To find the number of layers that brings the band gap of GaSe (P-6m2) to 1.459 eV, within a tolerance of 0.050 eV, a sequence of PBE+D3(BJ) calculations was run with VASP 6.6.1. Only the settings 1, 2, 3 and 4 layers are accessible to the calculations, which restricts the comparison to these points.

The search begins at 1 layer, where the result is 2.038 eV.

A value that is too high at the very end of the range leaves only the settings on one side to be tried, and the search accordingly moved to 2 layers, where the result was 1.487 eV. The result is therefore close enough to the target, and the search concluded after two runs.